Here the question is which of 13 crystals of space group P6/mmm reaches a Young's modulus of 147.11 GPa, within 20.00 GPa. We answer it by calculating one candidate after another with r2SCAN in the unnamed code.

The following table reports the formation energy of each candidate as known from earlier calculations.

```
candidate  formation energy (eV/atom)
HfB2                          -1.0704
TiB2                          -1.1208
ZrB2                          -1.0683
IrSn                          -0.1726
MoB2                          -0.2730
ZrNbB4                        -0.9163
TaB2                          -0.6775
ZrHfBe10                      -0.2605
CaCu5                         -0.1127
NbB2                          -0.7558
ScNbB4                        -0.9496
MgB2                          -0.1812
MoO3                          -1.9591
```

Earlier results for crystals of space group P6/mmm show that those with a higher formation energy mostly have a lower Young's modulus, and this guides the choice of the next candidate.

The first candidate is ZrHfBe10, and its Young's modulus is 284.80 GPa.

To bring the result down, the next candidate is CaCu5, whose formation energy of -0.1127 eV/atom is higher. It gives 117.93 GPa.

The last two results, joined by a straight line, reach the target at a formation energy of about -0.1385 eV/atom. Next comes IrSn, the closest left at -0.1726 eV/atom, which gives 221.82 GPa.

After three runs, the search ends without a match. The results so far and the guiding rule place the wanted crystal at a formation energy between -0.1726 eV/atom and -0.1127 eV/atom, yet none of the untried candidates falls in that range. The closest result belongs to CaCu5, at 117.93 GPa.